Here we look for a crystal with a density of 4.471 g/cm³, within 0.100 g/cm³, among 13 crystals that contain iodine. One candidate at a time is calculated with PBEsol using Quantum ESPRESSO 7.5.

The following table shows the mean atomic mass of each candidate, known in advance.

| candidate | mean atomic mass (u) |
|---|---|
| K5AuI2O2 (Pbam) | 67.8 |
| Zn2PI (R3m) | 72.2 |
| Ca2AsI (R-3m) | 70.5 |
| RbBaI3 (Pnma) | 120.7 |
| La2Ni2I (P-6m2) | 104.4 |
| La2Mn2I (P-6m2) | 102.9 |
| Ba4ICl3F4 (I4mm) | 71.5 |
| RbCaI3 (Pnma) | 101.2 |
| Hg2AsI (R3m) | 150.8 |
| CsNaPb2I6 (P4/mmm) | 133.2 |
| RbSrI3 (Pnma) | 110.8 |
| AgI (wurtzite) | 117.4 |
| NaIF2 (R-3m) | 47.0 |

For crystals that contain iodine, earlier results show a common pattern: when the mean atomic mass is higher, the density is mostly higher as well. Let's use that to pick candidates. The first candidate is NaIF2, and its density comes out as 3.457 g/cm³. That falls short, so the next candidate is Ca2AsI, with a higher mean atomic mass of 70.5 u. Its result is 3.932 g/cm³. Next, we draw a straight line through the last two results. It meets the target near a mean atomic mass of 97.2 u, so we take RbCaI3, the closest remaining candidate at 101.2 u, and get 4.172 g/cm³. From the last two results, a linear estimate points to a mean atomic mass of roughly 139.4 u. We try CsNaPb2I6, whose mean atomic mass of 133.2 u is nearest, and obtain 4.557 g/cm³. This crystal matches the target, which ends the search after four runs.